Search over biaxial strain in the (001) plane for a chosen volume per atom of SrNbO3 (cubic perovskite)

The aim was to find the biaxial strain in the (001) plane at which the volume per atom of SrNbO3 (cubic perovskite) reached 14.191 Å³, within 0.050 Å³. Calculations with PET-OMat-S in UPET 0.3.1 were used. Runs were possible only at -2.4, -1.2, 0, +1.2 and +2.4 %.

The search started at 0 %, which gave 13.676 Å³. It is known that stretching a crystal usually gives it more volume. Because the current value was too low, +1.2 % was chosen next. It gave 13.911 Å³. A linear estimate from the last two runs put the target near +2.6 %. The run at +2.4 %, the closest setting available, gave 14.164 Å³. This was within the tolerance, and the search for 14.191 Å³ ended after three runs.